At which biaxial strain in the (111) plane does the density of ZnO (zinc blende) reach 5.48 g/cm³, within 0.01 g/cm³? I answer this with PBE calculations in CP2K. I can only run the calculations at -1.5, -1, -0.5 and 0 %, so the answer must be picked from these settings.

I start at 0 % and get 5.44 g/cm³.
With the value too low, I look at what we know: stretching a crystal usually lowers its density. This points me to -1 %, and that run gives 5.51 g/cm³.
By a straight line through the two most recent points, the target lies at about -0.57 %. At -0.5 %, the closest setting I can use, I get 5.48 g/cm³.
At -0.5 % I get 5.48 g/cm³, which meets the target of 5.48 g/cm³. The search took three runs.